Using r2SCAN in the unnamed plane-wave code, I searched for the pressure at which PdTe2 (CdI2 type) has a Drude plasma energy of 5.91 eV, within 0.03 eV. Calculations are possible at 0, 1, 2 and 3 GPa only, and at no other setting.

A first calculation at 0 GPa gives 5.29 eV. My first run used a setting at one end of the range, and its value came out too low. That leaves only the settings on one side, so I ran 2 GPa next. It gives 5.67 eV. Drawing a straight line through the last two points puts the target at about 3.3 GPa. At 3 GPa, the closest available setting, the result is 5.93 eV. That result lies close enough to the target of 5.91 eV, and the search stops after three runs.